The aim was to find the share of Hf replaced by Ti that brings the volume per atom of HfO2 (P4_2/nmc) to 11.36 Å³, within a tolerance of 0.06 Å³, on the basis of PBE calculations carried out in Quantum ESPRESSO. Runs can be carried out only at 0, 25, 50, 75 and 100 %, with no intermediate settings.

The first run, at 25 %, gives 11.15 Å³. Being too low, this value called for a second run to establish the direction, and at 75 % we find 10.49 Å³.

A straight line through the last two runs reaches the target at about 9 %. The nearest available setting is 0 %, which gives 11.34 Å³. This value is within the tolerance, so the search ends after three runs.